### Searching among crystals of space group Cc for a crystal with a prescribed effective hole mass

The aim of this numerical experiment is to find, among 11 crystals of space group Cc, one whose effective hole mass is 0.681 mₑ within 0.050 mₑ. The effective hole mass is calculated with PBEsol in VASP 6.6.1, one candidate at a time. Values of the band gap from earlier calculations are available for all candidates and are listed below.

<table>
<tr><th>candidate</th><th>band gap (eV)</th></tr>
<tr><td>NbVO5</td><td>1.986</td></tr>
<tr><td>CdAgAsS3</td><td>1.439</td></tr>
<tr><td>YAlGaN3</td><td>2.315</td></tr>
<tr><td>MgInSiN3</td><td>2.040</td></tr>
<tr><td>TaCu3As2I2</td><td>0.431</td></tr>
<tr><td>GaIn2AsP2</td><td>0.587</td></tr>
<tr><td>LiAgCS3</td><td>0.975</td></tr>
<tr><td>MgZn3O4</td><td>1.264</td></tr>
<tr><td>AlGaInAs3</td><td>0.580</td></tr>
<tr><td>BiSbS3</td><td>0.464</td></tr>
<tr><td>LaScBe2O5</td><td>4.237</td></tr>
</table>

For crystals of space group Cc, earlier results indicate that a larger band gap mostly comes with a larger effective hole mass, so the next candidate is picked accordingly.

We begin with NbVO5, and the calculation gives 2.684 mₑ. This is too high, so the next candidate should have a smaller band gap. We choose TaCu3As2I2, whose band gap is 0.431 eV, and obtain 0.558 mₑ. From the last two results on a straight line, the target lies at about 0.521 eV in band gap. The run on BiSbS3 (0.464 eV) gives 0.650 mₑ. The crystal therefore matches the target within the tolerance and is the one the search was looking for.